**Which of the crystals that contain zirconium has the wanted transverse speed of sound**

Let us find, among 11 crystals that contain zirconium, one whose transverse speed of sound is 3.65 km/s within 0.08 km/s. We calculate the candidates one by one with MACE-MPA-0 in MACE.

To guide the choice, we use the mean atomic mass, which is known for all candidates:

\begin{tabular}{lr}
\hline
candidate & mean atomic mass (u) \\
\hline
ZrZnSi (P-62m) & 61.56 \\
Mg4ZrSiO8 (C2/m) & 24.61 \\
ZrWN (P3m1) & 96.36 \\
Sr2ZrPbO6 (P4/m) & 56.97 \\
Zr2HfMoS8 (C2/m) & 59.45 \\
ZrTiNbN3 (Imm2) & 45.67 \\
BaSrZrTiO6 (F-43m) & 46.00 \\
ZrHfNb2N4 (Pmm2) & 63.94 \\
ZrTa2NbSi3Ge (Pm) & 87.86 \\
Li2ZrSiO5 (P4/nmm) & 23.69 \\
SrCaZr2O6 (Cmmm) & 40.61 \\
\hline
\end{tabular}

This trend holds for crystals that contain zirconium in earlier results: a higher mean atomic mass mostly comes with a lower transverse speed of sound. It helps us decide which candidate to try. Starting with ZrWN, we get 1.93 km/s. Since the result is too low, BaSrZrTiO6 comes next. Its mean atomic mass of 46.00 u is lower. The calculation gives 3.72 km/s. So this crystal is the one we were looking for.